## Search over pressure for a target electronic permittivity of LaYO3 (P3m1)

Calculations (PBEsol, VASP) are used to find at which pressure the electronic permittivity of LaYO3 (P3m1) equals 4.720, to within 0.004. The available settings are limited to 0, 2.5, 5, 7.5 and 10 GPa.

Run 1, at 0 GPa: 4.709.

The first run was made at an end of the available range and gave a value that was too low, so only settings on one side remain. 5 GPa was run next and gave 4.765.

Since the target falls between the values at 0 GPa and 5 GPa, a run at 2.5 GPa follows. Result: 4.728.

Neither 0 GPa nor 2.5 GPa gives a result within the tolerance, although the target of 4.720 lies between their results and no setting exists between the two. Closest result: 4.728, for 2.5 GPa. The target would be reached at about 1.4 GPa on a straight line between the two results.